# Choosing among crystals that contain tantalum to match a set volume per atom

Using PBE in VASP 6.6.1, we look through 8 crystals that contain tantalum one by one for a volume per atom of 20.8 Å³, within 0.4 Å³. We already have the mean atomic mass for all the candidates. It is given in the table below.

| candidate | structure | mean atomic mass (u) |
|---|---|---|
| TaOF | P4/nmm | 72.0 |
| TaN | P-62m | 97.5 |
| HfTa | rock salt | 179.7 |
| TaBiTe4 | Cmmm | 150.1 |
| ScTa3F | P-6m2 | 121.4 |
| TaRuGe3 | P4/mmm | 100.0 |
| Ta3Br2 | R-3m | 140.5 |
| ZrTa2C2 | I4/mmm | 95.4 |

For crystals that contain tantalum, previous results suggest that the volume per atom is usually larger when the mean atomic mass is higher. This steers the search. Starting with Ta3Br2, the result is 22.2 Å³. This is above the target, so we move to a crystal with a lower mean atomic mass, namely TaRuGe3 (100.0 u), which gives 18.6 Å³. The linear estimate from the last two results is a mean atomic mass of about 124.8 u. The closest remaining candidate is ScTa3F, at 121.4 u, which gives 20.7 Å³. This is the crystal in question, found after three runs.